Among 9 crystals that contain hafnium, which one has a mean nearest-neighbour distance of 1.997 Å to within 0.030 Å? I find out by calculating candidates one by one with HSE06, in VASP. Each candidate's mean atomic mass is given below. These values are known before the search starts.

| candidate | mean atomic mass (u) |
|---|---|
| Zr2HfTiS8 (C222) | 55.4 |
| HfPb2Se4 (I4/mmm) | 129.8 |
| Li2HfF6 (P-31m) | 34.0 |
| ZrHf3O8 (I-42m) | 62.9 |
| Ca2HfSe4 (I4/mmm) | 82.1 |
| HfSe2 (Pca2_1) | 112.1 |
| HfTiO4 (I-4m2) | 48.4 |
| HfCdCu2S4 (I-42m) | 68.3 |
| HfZnO3 (R-3) | 58.4 |

Earlier results for crystals that contain hafnium show that those with a higher mean atomic mass mostly have a larger mean nearest-neighbour distance, and I use this to guide the choice.

Beginning with HfCdCu2S4, I get 2.381 Å. To bring the value down I take Li2HfF6, whose mean atomic mass of 34.0 u is lower. It yields 2.006 Å. This crystal meets the target of 1.997 Å, so the search ends here.